I wanted to find the strain along [0001] under uniaxial stress at which B2SbAs (R3m) has a mean nearest-neighbour distance of 2.111 Å (tolerance 0.001 Å), so I ran Quantum ESPRESSO with PBEsol at several settings. I can't choose the setting freely. The runs can be done at -0.75, 0, +0.75 and +1.5 % and at no other values.

At 0 %, the first result was 2.113 Å.

The value so far was too high. Since stretching a crystal usually moves its atoms apart, I knew which side to go to, and the next run at -0.75 % gave 2.107 Å. I could not find a setting within the tolerance. The target, 2.111 Å, lies between what I got for -0.75 % and for 0 %, which are next to each other in the list. 0 % is closer, with 2.113 Å, and linear interpolation suggests the target would be reached near -0.25 %.